Out of 13 crystals that contain indium, I looked for one with a bulk modulus of 121.9 GPa, within 5.0 GPa. Each candidate was calculated in turn using MACE-MPA-0 in MACE. Earlier calculations give the mean nearest-neighbour distance for every candidate, as shown in the following table.

| candidate | structure | mean nearest-neighbour distance (Å) |
|---|---|---|
| In2Ni3Au | I4mm | 2.559 |
| Al4In2As5P | Cm | 2.481 |
| Y6ScInN8 | P2/m | 2.398 |
| InCuSi2O6 | R3 | 1.854 |
| Sc2TiInO6 | R3 | 2.058 |
| Al2In3P5 | Imm2 | 2.446 |
| InP | wurtzite | 2.586 |
| AlGaInSb3 | Pmn2_1 | 2.707 |
| InMo4S8 | F-43m | 2.391 |
| Al3InN4 | P-43m | 1.951 |
| In6As5P | Cm | 2.646 |
| AlIn3O6 | R-3 | 2.048 |
| Ga3InB4O12 | R32 | 1.515 |

For crystals that contain indium, earlier results suggest that a larger mean nearest-neighbour distance usually goes with a lower bulk modulus. This trend helped to decide which candidate to try next. I began with Al4In2As5P, which gives 70.6 GPa. As this is too low, a crystal with a smaller mean nearest-neighbour distance was needed, and Sc2TiInO6, at 2.058 Å, gives 156.4 GPa. The value is above the target, so the next candidate has a larger mean nearest-neighbour distance. This is InMo4S8 (2.391 Å), which gives 95.2 GPa. The closest result obtained was 95.2 GPa, for InMo4S8. According to the trend in the results and the guiding rule, a mean nearest-neighbour distance between 2.058 Å and 2.391 Å would be needed, but no candidate left to try had a value in that range, and so the search was brought to an end at this point.